The question addressed is at which pressure the minimum direct gap of RbZr2InO6 (I-42m) reaches 1.788 eV, within 0.009 eV. This is answered by PBE calculations in Quantum ESPRESSO. The choice of setting is confined to 0, 2, 4 and 6 GPa, as runs cannot be performed anywhere else.

A first run was made at 0 GPa, giving 1.722 eV. As the value from the first run, made at the edge of the available settings, was too low, only settings on one side are left to be considered. The run with 2 GPa gives 1.782 eV. The value is accepted, since it falls within the tolerance of the target. The search ends after two runs.